The question was which of 9 films that contain oxygen has an ionisation energy of 8.4 eV, within 0.1 eV. The ionisation energy had to be calculated with PBE+D3 in Quantum ESPRESSO for one candidate at a time. The structures were not relaxed in these calculations but had been relaxed with PBE before.

From earlier calculations, the band gap of every candidate is already known. The values are as follows.

```
candidate      crystal structure    film  band gap (eV)
MgZn2O3(010)                Imm2  19.6 Å           1.53
Cd2As2O7(110)               C2/m  16.7 Å           1.79
GeO2(001)               P4_2/mnm   5.8 Å           2.27
SiGeO4(010)                 Cmmm   6.2 Å           2.32
MgZnO2(10-10)               R-3m   5.3 Å           1.08
ZnO(10-10)              wurtzite   5.7 Å           1.34
Lu2O3(0001)                P-3m1  17.3 Å           3.96
SiO2(0001)                P3_221  11.0 Å           3.60
NaBiO2(001)                 C2/c   9.6 Å           1.93
```

To choose the next candidate, I relied on earlier results for films that contain oxygen: those with a larger band gap mostly show a higher ionisation energy.

I began with MgZnO2(10-10), whose ionisation energy came out as 4.9 eV. That is too low, so I took a crystal with a larger band gap next: SiO2(0001), with a band gap of 3.60 eV. It gave 8.4 eV. This is the crystal sought. The search took two runs in total.